Finding the strain along [001] under uniaxial stress that gives ZrGeTe (P4/nmm) a chosen volume per atom

For ZrGeTe (P4/nmm), the task is to find the strain along [001] under uniaxial stress at which the volume per atom equals 22.036 Å³ to within 0.002 Å³. The runs below are PBE calculations done in VASP. Calculations are available at -0.5, 0, +0.5 and +1 % and at no other settings.

The first run, at +0.5 %, gives 22.041 Å³.

At this point the value is too high. It is known that stretching a crystal usually gives it more volume, so the search moves to 0 %. The result there is 22.037 Å³.

That is close enough to 22.036 Å³, and no further runs are needed.